The task is to find, among 13 crystals that contain niobium, a crystal whose density is 5.774 g/cm³ to within 0.300 g/cm³. I run PBEsol calculations in Quantum ESPRESSO for one candidate after another. The following list shows the mean atomic mass of all candidates, which is available before the search begins.

\begin{tabular}{lr}
\hline
candidate & mean atomic mass (u) \\
\hline
NbIrSi (Pnma) & 104 \\
YNbO4 (I-4m2) & 41 \\
Nb3Rh (Pm-3n) & 95 \\
TiNbPb2O6 (I4mm) & 65 \\
TaNbCo3Ru3 (P4mm) & 94 \\
NbRh (P4/mmm) & 98 \\
ZrTi2NbGe4 (P2/m) & 71 \\
TiNb2WO8 (Pm) & 45 \\
TaNbTe8 (P422) & 129 \\
NaNb2HO6 (R3) & 31 \\
NbAlCuRu (Pmmm) & 71 \\
Li2NbCo3O8 (R-3m) & 29 \\
Zr3Nb3Hg2 (R-3) & 119 \\
\hline
\end{tabular}

Within crystals that contain niobium, the earlier data show that a higher mean atomic mass usually means a higher density. This guides which crystal I look at next.

The first candidate is ZrTi2NbGe4. Its density comes out as 7.082 g/cm³. To bring the value down, I go to a crystal with a lower mean atomic mass: TiNb2WO8 (45 u). It gives 6.748 g/cm³. Too high, so the next candidate should have a lower mean atomic mass. I pick NaNb2HO6, with 31 u, which gives 4.293 g/cm³. A linear estimate based on the last two results points to a mean atomic mass of about 39 u. With 41 u, YNbO4 is the closest candidate left. It gives 4.687 g/cm³. My four runs did not turn up the crystal I was after. Judging by the results and by the rule that steered the search, its mean atomic mass ought to lie between 41 u and 45 u. I have no untried candidate there, so I stop. The best I found was TiNb2WO8, at 6.748 g/cm³.